# Finding a prescribed band gap within crystals that contain zinc

Which of 13 crystals that contain zinc has a band gap of 0.748 eV, to within 0.080 eV? To answer this, the band gap is calculated for one candidate at a time, with LDA in PySCF 2.15.1. The crystal structures had been relaxed beforehand with another method, r2SCAN.

For each candidate we already know the mean atomic mass, as listed below.

```
candidate,mean atomic mass (u)
ZnS (rock salt),48.72
ZnSiP2 (P-4m2),38.85
LiZnAs (half-Heusler),49.08
Zn4Se3S (P-43m),66.31
ZnS (wurtzite),48.72
ZnS (P6_3mc),48.72
Zn2TeSe (P3m1),84.33
Ca2ZnO3 (P-3m1),32.26
ZnSnP2 (P-4m2),61.51
ZnHgSe2 (P3m1),105.98
ZnPbP2 (P-4m2),83.63
ZnSnSb2 (I-42d),106.90
ZnSnN2 (P3m1),53.03
```

Earlier results for crystals that contain zinc show that those with a higher mean atomic mass mostly have a smaller band gap. This guides the choice of the next candidate.

1. The first candidate is ZnSnSb2, whose band gap comes out as 0.000 eV.
2. Since the value falls short of the target, the next candidate should have a lower mean atomic mass. This is Zn2TeSe, at 84.33 u, which yields 0.333 eV.
3. Assuming a straight line through the last two results gives an estimated mean atomic mass of 56.20 u. Of the candidates still open, ZnSnN2, with 53.03 u, is closest. It gives 0.000 eV.
4. Contrary to the rule of thumb, ZnSnN2 takes us further from the target. Clearly mean atomic mass is not the only factor, and we continue. Since the value falls short of the target, the next candidate should have a lower mean atomic mass. This is Ca2ZnO3, at 32.26 u, which yields 2.994 eV.
5. As the result lies above the target, the next choice is LiZnAs, with a higher mean atomic mass of 49.08 u. It gives 0.526 eV.
6. The result is below the target. We therefore move to a lower mean atomic mass and take ZnSiP2 (38.85 u), which gives 0.698 eV.

This is the crystal that was sought, so the search stops after six runs.